Adjusting the mean nearest-neighbour distance of C (R-3m) by varying the biaxial strain in the (0001) plane

The question here is which biaxial strain in the (0001) plane gives C (R-3m) a mean nearest-neighbour distance of 1.4253 Å, to within 0.0030 Å. Calculations with rev-vdW-DF2, run in Quantum ESPRESSO, are used to answer it. Calculations are available only at the following settings: -2.4, -1.2, 0, +1.2 and +2.4 %.

Starting at +2.4 %, the result is 1.4573 Å. The present result is too high, and stretching a crystal usually moves its atoms apart. This points to +1.2 % as the next setting. There the value comes out at 1.4402 Å. A linear estimate from the last two points puts the target near +0.2 %, so the run is made at 0 %, the closest setting available, and gives 1.4232 Å. That is within the tolerance, and no further run is needed.

The following table gathers the runs described so far, listed in the sequence in which they were performed.

\begin{tabular}{lr}
\hline
strain (\%) & mean nearest-neighbour distance (Å) \\
\hline
2.4 & 1.4573 \\
1.2 & 1.4402 \\
0 & 1.4232 \\
\hline
\end{tabular}